We search 13 crystals that contain silver for one with a density of 10.455 g/cm³, within 0.200 g/cm³, and calculate each candidate in turn with r2SCAN in GPAW 26.7.0.

The table lists the mean atomic mass of each candidate, which is already known.

| candidate | structure | mean atomic mass (u) |
|---|---|---|
| Al3CuAg | Cm | 50.47 |
| Ag3Pb | Fm-3m | 132.70 |
| InCu2Ag | Pm | 87.45 |
| Al3Ni2Ag | P2/m | 51.03 |
| Ag2Mo | Immm | 103.90 |
| AgAu2Sn | Pmm2 | 155.13 |
| ZrAg | P4/nmm | 99.55 |
| In3Ag3BiSb | Pm | 124.85 |
| In3AgAs2Te2 | P-4m2 | 107.17 |
| CdAg2Pb | F-43m | 133.84 |
| Cu2AgSn | P-6m2 | 88.42 |
| YAgSn | P6_3mc | 105.16 |
| Cu2Ag | P-3m1 | 78.32 |

Earlier results for crystals that contain silver show that those with a higher mean atomic mass mostly have a higher density. We use this to guide the choice.

We start with AgAu2Sn, which gives 13.504 g/cm³. Since the value is too high, we try In3AgAs2Te2, which has a lower mean atomic mass (107.17 u). It gives 5.741 g/cm³. A straight line through the last two results puts the target at a mean atomic mass of about 136.29 u. Of the crystals left, CdAg2Pb comes nearest, with 133.84 u. It gives 10.293 g/cm³. So this crystal is the one we look for, found after three runs.